At which biaxial strain in the (0001) plane does the volume per atom of WMoN2 (P6_3/mmc) come to 9.89 Å³, give or take 0.03 Å³? We answer this with r2SCAN runs in VASP 6.6.1. The available settings are limited to -1.5, 0, +1.5 and +3 %, and the answer must be sought among these.

We started at +3 % and got 10.56 Å³. With the value too high and knowing that stretching a crystal usually gives it more volume, we step over to 0 %. That run gives 10.13 Å³. Drawing a straight line through the last two points puts the target near −1.7 %. So next is −1.5 %: 9.91 Å³. Close enough to 9.89 Å³, so we're done.